The aim here is to find the biaxial strain in the (010) plane at which Mo2SeS3 (Pmm2) attains a band gap of 0.37 eV, to within 0.03 eV. The band gap is computed with LDA in SIESTA. The structures used here had previously been relaxed with PBE+D3(BJ). It should be kept in mind that the calculations were restricted to 0, +1.2, +2.4 and +3.6 %.

A first calculation at 0 % gives a value of 0.70 eV. Starting from an end setting, the search obtained a value above the target, so only settings on the opposite side remain under consideration. Of these, +1.2 % is taken next and gives 0.58 eV. The last two runs, joined by a straight line, point to roughly +3.3 %. At +3.6 %, the closest setting available, the value is 0.16 eV. A straight line through the last two runs reaches the target at about +2.4 %. The nearest available setting is +2.4 %, which gives 0.36 eV. The value falls within the tolerance, and the search stops here, having used four runs.